Finding the biaxial strain in the (0001) plane that gives Zn2Cd2SeS3 (P3m1) a chosen volume per atom

What biaxial strain in the (0001) plane gives Zn2Cd2SeS3 (P3m1) a volume per atom of 23.5 Å³, within 0.1 Å³? PET-OMAD-S calculations in UPET provide the answer. The choice is limited to -3, -1.5, 0, +1.5 and +3 %, since runs are possible only there.

The first run, at 0 %, gives 22.7 Å³.
The value so far is too low. Since stretching a crystal usually gives it more volume, the next setting is +1.5 %, which gives 23.1 Å³.
The last two runs, joined by a straight line, point to about +3.0 %. At +3 %, the nearest available setting, the value is 23.5 Å³.
The result is within the tolerance, and no further run is needed.